### Worked solution: matching the mean nearest-neighbour distance of WMoSe2S2 (P-6m2) by choice of biaxial strain in the (0001) plane

I search for the biaxial strain in the (0001) plane at which the mean nearest-neighbour distance of WMoSe2S2 (P-6m2) comes to 2.4671 Å, accepting a deviation of 0.0010 Å. Each run is a rev-vdW-DF2 calculation in CP2K. Runs are only possible at -3.6, -2.4, -1.2 and 0 %.

My first calculation is at 0 %, and the result is 2.4820 Å.
The result is too high. I know that stretching a crystal usually moves its atoms apart, so the next setting is −2.4 %. It gives 2.4670 Å.
That is close enough to the target of 2.4671 Å, and I stop.
For exactly 2.4671 Å, interpolation between my runs gives about −2.38 %.